Search over biaxial strain in the (0001) plane for a specified volume per atom of Ti2ReWS8 (P-6m2)

This memo sets out a search for the biaxial strain in the (0001) plane giving Ti2ReWS8 (P-6m2) a volume per atom of 17.397 Å³ within 0.040 Å³, using PBE+D3(BJ) calculations in GPAW 26.7.0. Only the settings -0.8, 0, +0.8 and +1.6 % are available for calculation.

The first run, at +1.6 %, gives 18.154 Å³.

Because stretching a crystal usually gives it more volume, a value that is too high points towards 0 %. That setting is run next and yields 17.651 Å³.

A straight line through the last two runs reaches the target at about -0.81 %. The nearest available setting is -0.8 %, which gives 17.408 Å³.

This is within tolerance of the target, so the search ends after three runs.

All calculations referred to above are set out below in the order performed.

| strain (%) | volume per atom (Å³) |
|---|---|
| 1.6 | 18.154 |
| 0 | 17.651 |
| -0.8 | 17.408 |